The aim is to find the strain along [0001] under uniaxial stress at which Ga2In2SbAs3 (R3m) has a uniaxial stress of -0.9 GPa, within 0.2 GPa. Method: PBEsol in Quantum ESPRESSO 7.5. The search is limited to -1.5, -0.75, +0.75 and +1.5 %, as runs at other settings are not possible.

At -1.5 % the result is -1.5 GPa. So far the result is too low. Because more stretching needs more tensile stress, the search moves to +0.75 %, which gives 0.8 GPa.

A straight line through the last two runs reaches the target at about -0.91 %. The nearest available setting is -0.75 %, which gives -0.8 GPa. This meets the target of -0.9 GPa within the tolerance, and the search ends after three runs.